## Target density of AlRu (CsCl type) and the corresponding pressure

A density of 8.18 g/cm³, within 0.02 g/cm³, was sought for AlRu (CsCl type) by varying the pressure. All runs were performed with PET-OMAD-S in UPET 0.3.1. Only the values 0, 2.5, 5 and 10 GPa can be sampled in the calculations.

Initially, a value of 8.08 g/cm³ was obtained at 0 GPa. Because pressure raises the density, a value that is too low indicates on which side the next setting should lie. Accordingly, 2.5 GPa was tried, with a result of 8.18 g/cm³. This lies within the tolerance, and the search was ended after two runs.